Which of 10 crystals that contain tungsten has a band gap of 4.4 eV, within 0.2 eV? To answer this, candidates are calculated one after another with HSE06@PBE in GPAW. The crystal structures had been relaxed with r2SCAN before these calculations. The candidates and their known mean atomic masses are listed in the table.

```
candidate  structure  mean atomic mass (u)
ZnWO4           P2/c                 52.20
WMo2Sn6         C222                120.89
WS3           P4/ncc                 70.00
HfWO5             C2                 63.19
HfWO5           Pmm2                 63.19
W2MoO9         P-3m1                 50.64
Zn3WN4        Pmn2_1                 54.50
Ca2MgWO6      P2_1/c                 38.43
WMoO6           Imma                 46.97
K2WO4           C2/m                 46.58
```

For crystals that contain tungsten, earlier results show that a higher mean atomic mass mostly goes with a smaller band gap, and the choice of candidates followed this trend. Starting with WMo2Sn6, the calculated band gap is 0.6 eV. Since the value is too low, the next candidate is WS3, with a lower mean atomic mass of 70.00 u. Its result is 1.5 eV. Because this is too low, we move to a lower mean atomic mass and calculate Ca2MgWO6, whose mean atomic mass is 38.43 u. This gives 5.2 eV. A straight line through the last two results puts the target at a mean atomic mass of about 45.26 u. Of the remaining candidates, K2WO4 comes nearest (46.58 u), and it gives 6.2 eV. Contrary to the rule of thumb, the result for K2WO4 is further from the target. This means the mean atomic mass is not all that counts, and another candidate is needed. Since the value is too high, the next candidate is HfWO5 (C2), with a higher mean atomic mass of 63.19 u. Its result is 4.3 eV. The search stopped here, since this crystal gives the required value within the tolerance.